This page records a search for the strain along [0001] under uniaxial stress at which the volume per atom of NiMoP2 (P6_3/mmc) comes to 13.040 Å³, with a tolerance of 0.008 Å³. All runs use LDA in VASP 6.6.1. Only the settings -1.2, 0, +1.2 and +2.4 % are available for runs.

The search begins with a run at 0 %, giving 12.937 Å³.

So far the result is too low, and we know that stretching a crystal usually gives it more volume. That points to +2.4 % as the next setting. It gives 13.035 Å³. The result lies within the tolerance, which ends the search after two runs.